The task was to set the share of Te replaced by Se so that SnSb2Te4 (C2/m) had a lattice parameter a of 7.4159 Å, within 0.0300 Å. Calculations with r2SCAN+rVV10 in VASP 6.6.1 answered it. We could run the calculations at 0, 8.3, 41.7 and 75 % and at no other settings.

First we tried 8.3 %. That gave 7.4921 Å. This was too high. With one run only, the direction was unknown. A run at 75 % gave 7.1836 Å. One result at 8.3 % was on one side and one at 75 % on the other. We ran at 41.7 %, between them, and got 7.3343 Å. 8.3 % and 41.7 % were neighbouring settings. The target of 7.4159 Å lay between their results. Neither result was within the tolerance. The closer one was 8.3 %, at 7.4921 Å. A straight line between the two results reached the target at about 24.4 %.

For reference, every run is listed below in the order it was made.

| share replaced (%) | a (Å) |
|---|---|
| 8.3 | 7.4921 |
| 75 | 7.1836 |
| 41.7 | 7.3343 |